Among 12 crystals of two elements, one with an effective hole mass of 0.447 mₑ is sought, within 0.060 mₑ. The effective hole mass comes from LDA runs in the unnamed code, one candidate after the other.

From earlier calculations, the minimum direct gap is known for every candidate:

\begin{tabular}{lr}
\hline
candidate & minimum direct gap (eV) \\
\hline
BN (wurtzite) & 8.29 \\
SiC (P6\_3mc) & 2.82 \\
WSe2 (P6\_3/mmc) & 1.61 \\
ZnO (wurtzite) & 0.80 \\
GaS (R-3m) & 1.50 \\
WO3 (P6/mmm) & 1.36 \\
SnS2 (I-42d) & 1.42 \\
Li2O (Pn-3m) & 3.36 \\
WS2 (R3m) & 1.97 \\
Si7Ge3 (Cm) & 0.80 \\
CaF2 (fluorite) & 7.65 \\
Cu2O (Pn-3m) & 0.71 \\
\hline
\end{tabular}

Earlier results for crystals of two elements show that those with a larger minimum direct gap mostly have a larger effective hole mass. This guides the choice of candidate. The first candidate is BN, with an effective hole mass of 0.691 mₑ. The last result is too high. A smaller minimum direct gap points to CaF2 (7.65 eV), which gives 1.799 mₑ. CaF2 breaks the rule of thumb by moving away from the target. The minimum direct gap is not the only factor. The search continues from here. Since the value is too high, WS2 is tried next for its smaller minimum direct gap of 1.97 eV. It gives 0.637 mₑ. Too high. Next comes WO3, with a smaller minimum direct gap of 1.36 eV. Result: 1.855 mₑ. Contrary to the guide, WO3 moves the result away from the target. Other factors besides the minimum direct gap matter here. The search continues. Since the value is too high, Cu2O is tried next for its smaller minimum direct gap of 0.71 eV. It gives 0.285 mₑ. Too low. Next comes ZnO, with a larger minimum direct gap of 0.80 eV. Result: 0.438 mₑ. A match. Search finished after six runs.